At which biaxial strain in the (110) plane does the density of BP (zinc blende) reach 2.94 g/cm³, within 0.01 g/cm³? Calculations with GFN1-xTB in tblite answer this. We are restricted to runs at -0.75, 0, +0.75 and +1.5 %.

Starting at 0 %, we obtain 2.90 g/cm³.

It is known that stretching a crystal usually lowers its density. Since the value so far is too low, this points the search toward -0.75 %, and that setting gives 2.93 g/cm³.

Since this value lies within the tolerance, no further run is needed.